The biaxial strain in the (001) plane that gives TiVO4 (P2_1/c) a chosen density

At which biaxial strain in the (001) plane does the density of TiVO4 (P2_1/c) come to 4.587 g/cm³, within 0.004 g/cm³? Calculations with PBEsol in VASP answer this. Only the settings -1.5, -1, -0.5 and 0 % are available for this search.

At 0 %, the first calculation gives 4.503 g/cm³. The current value is too low. It is known that stretching a crystal usually lowers its density. This points the search to -0.5 %, and the run there gives 4.531 g/cm³. By a linear estimate from the last two runs, the target lies at about -1.50 %. At the nearest setting, -1.5 %, the result is 4.586 g/cm³. This result is close enough to 4.587 g/cm³, and the search ends after three runs.